For Ti3NbC4 (R-3m), we look for the biaxial strain in the (0001) plane that gives a volume per atom of 10.753 Å³ within 0.030 Å³. Each run is a calculation with MACE-MPA-0 in MACE. The setup permits calculations at -2, -1, 0, +1 and +2 %, and no other values can be chosen.

Starting at +1 %, the value comes out as 10.625 Å³. Because the current value is too low and stretching a crystal usually gives it more volume, the setting is moved accordingly. The run at +2 % gives 10.771 Å³.

The result falls within the tolerance, and the search stops after two runs. Exactly 10.753 Å³ would be expected at about +1.88 %, by interpolation between the runs.